# Dependence of the static permittivity of KNbO3 (R3m) on strain along [0001] under uniaxial stress

Calculations with PBE in Quantum ESPRESSO are used to find the strain along [0001] under uniaxial stress at which KNbO3 (R3m) has a static permittivity of 34.17, within 0.50. Runs are restricted to -2, -1, 0, +1 and +2 %.

The search is started at 0 %, where 28.42 is obtained. This is too low, and one run does not show which way to go, so a second run is made at +1 %. It gives 25.86. A straight-line estimate through the last two points gives about -2.2 %. The nearest available setting is -2 %, and it yields 34.41. The target of 34.17 is thereby met within the tolerance. No further runs are needed.